At which share of Al replaced by Ga does the volume per atom of Al (fcc) come to 18.072 Å³, to within 0.100 Å³? We answer this question with PBEsol calculations in SIESTA. The search is restricted to the settings at which runs can be performed, namely 0, 12.5, 50, 75 and 100 %.

The calculation at 0 %, our starting point, gives 16.009 Å³.

The first run was placed at one end of the range of settings, and its result came out too low. Only settings on one side are left to try, so the search moves to 50 %, which gives 16.778 Å³.

We have moved the right way but have not yet gone far enough. A run at 75 % gives 17.427 Å³.

A linear estimate from the last two results places the target near 100 %. We therefore run at 100 %, the nearest setting available, and obtain 18.139 Å³.

The target of 18.072 Å³ is reached at 100 %, where the value is 18.139 Å³. The search took four runs in total.

All of the runs described so far are summarised below in the order of their execution.

```
share replaced (%)  volume per atom (Å³)
0                                 16.009
50                                16.778
75                                17.427
100                               18.139
```